The goal is a lattice parameter b of 4.7518 Å for Ru2SiGe (P2_1), within 0.0020 Å. We look for the pressure that gives it. The runs use PBEsol in VASP. The catch is that runs exist for 0, 1.5, 3 and 4.5 GPa and for nothing in between.

The first run is at 0 GPa. It gives 4.7628 Å. The value came out too high. What we know is that pressure usually shortens the lattice parameters. So 1.5 GPa is the sensible next step. It gives 4.7519 Å. This is close enough to 4.7518 Å. We are done, after two runs.